Which of 10 indium-doped crystals that contain germanium has a substitution energy of 0.84 eV, within 0.20 eV? Calculations with PBE in VASP 6.6.1 are run for one candidate at a time. The starting point is the distance to the site's neighbours of each candidate, taken from earlier calculations. The table lists them.

```
candidate  crystal structure                      defect  mean distance to neighbours (Å)
Si2Ge3Sn                P3m1  In-doped, cell of 24 atoms                             2.61
GeSnO4                  Cmmm  In-doped, cell of 24 atoms                             2.15
HfGeO4                I4_1/a  In-doped, cell of 24 atoms                             2.05
Pt4SiGe                 Cmmm  In-doped, cell of 24 atoms                             2.67
Co4Si3Ge                  R3  In-doped, cell of 32 atoms                             2.67
Si7Ge3                    C2  In-doped, cell of 30 atoms                             2.56
Si5GeN8                   Pm  In-doped, cell of 28 atoms                             2.04
Mg2SiGeO6                 R3  In-doped, cell of 40 atoms                             2.14
SiGe3                   P3m1  In-doped, cell of 32 atoms                             2.56
ZnGeO3                   R-3  In-doped, cell of 40 atoms                             2.16
```

Among indium-doped crystals that contain germanium, a larger distance to the site's neighbours mostly goes with a smaller value of the substitution energy, according to earlier results. The search uses this relation.

The first candidate is In-doped Si5GeN8. Its substitution energy comes out as 5.92 eV.

The result is above the target. Moving to a larger distance to the site's neighbours leads to In-doped Pt4SiGe, whose distance to the site's neighbours is 2.67 Å. The calculation gives 0.83 eV.

This is the crystal that was looked for. No further candidate needs to be examined.